At what share of Al replaced by In does the electronic permittivity of ScAl3O6 (R3) reach 4.1, to within 0.1? Calculations with PBEsol in VASP answer the question. Only certain settings are open to the calculations here, namely 0, 33.3, 66.7 and 100 %.

The opening run is made at 100 % and returns 4.8.

The search began at an extreme setting, and the result came out too high. That leaves settings on one side only. Trying 66.7 % next gives 4.6.

That moved in the right direction but fell short, so we go further, to 33.3 %, and get 4.1.

That lies within the tolerance, and no further runs are needed.